**Which of the crystals of two elements has the desired Fermi velocity?**

The task is to find, among 13 crystals of two elements, a crystal with a Fermi velocity of 8.944 ×10⁵ m/s, give or take 0.400 ×10⁵ m/s. Calculations with PBE, carried out in GPAW, are made for one candidate after another. Each candidate's mean nearest-neighbour distance is available from earlier calculations, and the table that follows sets these values side by side.

| candidate | mean nearest-neighbour distance (Å) |
|---|---|
| TiN (WC type) | 2.1540 |
| Cu2Pt (CdI2 type) | 2.5915 |
| NaS (zinc blende) | 2.7454 |
| AgBi2 (P6/mmm) | 3.2139 |
| TiH2 (fluorite) | 1.9136 |
| GaPb (I-4m2) | 2.9727 |
| Rh2Ir (CdI2 type) | 2.7154 |
| Ni2W (I4/mmm) | 2.5293 |
| ZrHf (R-3m) | 3.1853 |
| VNi2 (I4/mmm) | 2.4774 |
| ZnGa2 (P4/mmm) | 2.6761 |
| Zn3Ge (I4/mmm) | 2.8360 |
| NiPd (R-3m) | 2.6293 |

Among crystals of two elements, a larger mean nearest-neighbour distance has mostly gone together with a higher Fermi velocity in earlier results, and the search uses this to decide which candidate to try.

1. Our first calculation is for Ni2W, and it returns a Fermi velocity of 1.744 ×10⁵ m/s.
2. Being below the target, the result points toward a larger mean nearest-neighbour distance, so we calculate ZrHf (3.1853 Å) and find 4.395 ×10⁵ m/s.
3. The result falls short of the target. We therefore choose AgBi2, with its larger mean nearest-neighbour distance of 3.2139 Å, and the calculation gives 9.098 ×10⁵ m/s.

Because this result meets the target of 8.944 ×10⁵ m/s within the tolerance, this crystal is the one the search was after.